One candidate at a time, PBE calculations in Quantum ESPRESSO are used to find which of 12 platinum-doped crystals reaches a change in volume per atom of 2.12 %, to within 0.10 %. The table below lists the distance to the site's neighbours for each candidate, as obtained in earlier calculations.

| candidate | crystal structure | defect | mean distance to neighbours (Å) |
|---|---|---|---|
| NiCu | P4/mmm | Pt-doped, cell of 32 atoms | 2.562 |
| TaCo2 | cubic Laves | Pt-doped, cell of 24 atoms | 2.475 |
| Fe7Co | Im-3m | Pt-doped, cell of 32 atoms | 2.548 |
| VCrO3 | R32 | Pt-doped, cell of 40 atoms | 2.157 |
| AlFeNiRu | F-43m | Pt-doped, cell of 32 atoms | 2.573 |
| Ti3Ir | Pm-3n | Pt-doped, cell of 32 atoms | 2.822 |
| TiAl4Cu | I-4m2 | Pt-doped, cell of 24 atoms | 2.791 |
| NiRuSi4 | Cmmm | Pt-doped, +3% biaxial strain in the (110) plane, cell of 24 atoms | 2.525 |
| In2Au | antifluorite | Pt-doped, cell of 24 atoms | 2.813 |
| Au | hcp | Pt-doped, cell of 36 atoms | 2.916 |
| CoNi3Si4 | R3 | Pt-doped, cell of 32 atoms | 2.524 |
| HfNi5 | F-43m | Pt-doped, cell of 24 atoms | 2.457 |

Previous results show that, for platinum-doped crystals, the distances to the site's neighbours and changes in volume per atom mostly move in opposite directions: a larger distance to the site's neighbours goes with a smaller change in volume per atom. The choice was made accordingly.

Pt-doped Ti3Ir is calculated first: 0.20 %. This is too low, so a crystal with a smaller distance to the site's neighbours is taken next: Pt-doped TaCo2, with 2.475 Å. It gives 2.09 %. The crystal sought is therefore this one. No further candidates were examined.